Target: a band gap of 1.08 eV for GaIn3O6 (R3), within 0.01 eV. Variable: biaxial strain in the (0001) plane. Method: PBE in CP2K 2026.2. Runs are available only at -3, -2, -1 and 0 %.

First run, at -3 %: 1.20 eV.

Run one sat at the edge of the available settings and came out too high. With one side left to search, -1 % is next. Result: 1.08 eV. The target is 1.08 eV, and this result is within tolerance. The search ends after two runs.